# Finding the shear strain between [110] and [001] at which AlP (zinc blende) reaches a chosen minimum direct gap

Using GPAW with PBEsol, several runs were made to find the shear strain between [110] and [001] at which AlP (zinc blende) has a minimum direct gap of 3.09 eV, allowing a difference of 0.01 eV. It should be kept in mind that runs are possible only at 0, +0.75, +1.5 and +2.25 %.

The first run, at +2.25 %, gives 3.00 eV.

Since the first result was too low and it came from the setting at the very end of the range, the search had to move in the only direction left. This led to +1.5 %, which gave 3.05 eV.

A linear estimate from the last two runs gives about +0.90 %. The next run is therefore made at +0.75 %, the nearest available setting, and gives 3.09 eV.

This is within the tolerance of the target, so the search ends here.